We searched 15 crystals of four elements for one with an effective hole mass of 0.573 mₑ (within 0.100 mₑ). Candidates were calculated one after another with r2SCAN in VASP 6.6.1. Values of minimum direct gap for all candidates were available from earlier calculations:

```
candidate            minimum direct gap (eV)
Na2WSnO6 (R-3)                          3.58
HfTi2Pb3O9 (P-3m1)                      2.61
La4TeSO4 (Cmmm)                         2.87
Mg3TeSeS (P3m1)                         2.11
Al3Ga3Sb4As2 (Pmm2)                     0.69
HfSi2SnO8 (Immm)                        3.40
RbLiSO (P3m1)                           1.06
GaIn2As2P (I-4m2)                       0.50
Zr2HfPb3O9 (P3m1)                       3.53
Ag2SiPbO4 (P-6m2)                       1.98
Y2AlBN4 (Cm)                            2.56
MgCdC2S6 (R-3)                          1.61
Sr3Zr2SnO9 (P4/mmm)                     4.04
Ga6SbAsP4 (C222)                        1.15
Al2Ga2InP5 (R3m)                        1.62
```

Earlier results for crystals of four elements showed that those with a larger minimum direct gap mostly have a larger effective hole mass. This guided the choice of candidates.

The first candidate was La4TeSO4, and its effective hole mass came out as 0.706 mₑ.

The value was above the target. We moved to a smaller minimum direct gap and took HfTi2Pb3O9 (2.61 eV), which gave 0.495 mₑ.

So this was the crystal in question, found after two runs.